**Finding a target minimum direct gap among crystals that contain cadmium**

We are looking among 8 crystals that contain cadmium for one with a minimum direct gap of 2.03 eV, give or take 0.07 eV. Candidates are calculated one by one with B1WC in VASP 6.6.1. All structures used here come from an earlier relaxation with r2SCAN.

The mean atomic mass of each candidate is already known and is listed below.

```
candidate   structure  mean atomic mass (u)
Mg2ZnCdO4        P3m1                    36
Mg2ZnCdTe4       P3m1                    92
CdCu2GeTe4        I-4                   103
Mg2ZnCdS4        P3m1                    44
CdSe         wurtzite                    96
Cd2TeSe         P-4m2                   108
Mg4ZnCdO6       P-3m1                    31
Mg2ZnCdSe4       P3m1                    68
```

Earlier work on crystals that contain cadmium gives a useful rule of thumb: higher mean atomic mass, mostly smaller minimum direct gap. That is what steers the next pick. First up is Mg2ZnCdS4, with a minimum direct gap of 2.99 eV. Above target, so on to Mg2ZnCdSe4, where the mean atomic mass is higher (68 u). It gives 2.24 eV. The result is above target, so a higher mean atomic mass is called for. Mg2ZnCdTe4 has 92 u and comes out at 2.00 eV. This crystal fits the requirement, which wraps up the search after three runs.